The question is which strain along [110] under uniaxial stress brings the volume per atom of SiO2 (P4_12_12) to 14.7 Å³, within 0.1 Å³. Runs with PET-OMAD-S in UPET are used to find it. Runs could be carried out at -1, 0, +1 and +2 % and at no other setting.

The initial setting is +2 %. It gives 15.3 Å³. It is known that stretching a crystal usually gives it more volume. With the current value too high, this fixes the side on which the next setting lies. The run at +1 % gave 15.1 Å³. A linear estimate puts the target at roughly -1.0 %. The nearest setting, -1 %, gives 14.7 Å³. This result lies within the tolerance, so the search ends here.